The goal is a density of 6.55 g/cm³ for SrRuO3 (I4/mcm), within 0.01 g/cm³, by adjusting the biaxial strain in the (110) plane. The runs below were done with PBEsol in VASP. Runs can be set up at 0, +0.5, +1 and +1.5 %, but not at any setting other than these.

A first run at 0 % comes out at 6.60 g/cm³. The value so far is too high. Since stretching a crystal usually lowers its density, the next setting to try is +0.5 %, which gives 6.55 g/cm³. This result is close enough to 6.55 g/cm³, and the search ends after two runs.